# Finding the biaxial strain in the (100) plane that sets the density of BiSbS3 (C2)

Which biaxial strain in the (100) plane brings the density of BiSbS3 (C2) to 4.882 g/cm³? We accept results within 0.010 g/cm³. Each run is done with CP2K at the PBE level. Runs are only possible at 0, +1.2, +2.4 and +3.6 %.

Run 1 is at +2.4 % and gives 4.965 g/cm³.

So far the result is too high. From physics, stretching a crystal usually lowers its density. The next setting is chosen on the side this points to. +3.6 % gives 4.885 g/cm³. This value is close enough to the target of 4.882 g/cm³. The search took two runs.